### Searching crystals of space group C2/m for a wanted formation energy

Take 9 crystals of space group C2/m. We look for a formation energy of -1.971 eV/atom, with a tolerance of 0.060 eV/atom. We calculate one crystal after another with PBEsol in VASP 6.6.1. One thing is known in advance: the mean atomic mass. This table gives it for each candidate.

| candidate | mean atomic mass (u) |
|---|---|
| La3Sc2N5 | 57.7 |
| Hf5As5O2 | 108.3 |
| Sc5In2N7 | 39.5 |
| Y2Sc5N7 | 35.8 |
| Mn3Ga2Fe3 | 59.0 |
| BaSrCd4As4 | 97.4 |
| Y4SiO8 | 39.4 |
| ZrHfNb4C2N4 | 60.1 |
| CoNi2Sn2S2 | 68.3 |

Earlier results give us a hint for crystals of space group C2/m. Those with a higher mean atomic mass mostly have a higher formation energy as well. We let this guide the choice.

First up is La3Sc2N5, which gives -1.525 eV/atom. That is too high. So we want a crystal whose mean atomic mass is lower. We take Sc5In2N7, with a mean atomic mass of 39.5 u. It gives -1.419 eV/atom. The result for Sc5In2N7 moved away from the target. That goes against the rule of thumb. So the mean atomic mass is not all that matters. Being above the target, this points to a lower mean atomic mass, so we try Y2Sc5N7 at 35.8 u. It yields -1.986 eV/atom. This is close enough to -1.971 eV/atom. So this crystal is the one we wanted.